Here the search runs over 11 crystals of space group R-3c that contain oxygen: the aim is a minimum direct gap of 2.22 eV, within 0.20 eV, and each candidate is calculated on its own with LDA in SIESTA. Each structure had first been relaxed with PBEsol, a separate method from that used for the calculations themselves.

What we do know beforehand is the mean atomic mass of every candidate, as follows.

```
candidate,mean atomic mass (u)
FeBO3,23
GaBO3,26
Al2O3,20
YAlO3,33
CaCO3,20
CdCO3,34
Cs6Cl4O,87
Ga2O3,37
ScAlO3,24
Cs6I4O,120
AlBO3,17
```

Earlier results for crystals of space group R-3c that contain oxygen show that those with a higher mean atomic mass mostly have a smaller minimum direct gap, which helps to guide the choice.

1. The search opens with Al2O3, and the result is 6.12 eV.
2. Too high, so we turn to a higher mean atomic mass, choosing Cs6I4O (120 u), which gives 2.06 eV.

With that result, the search has found its crystal, after two runs.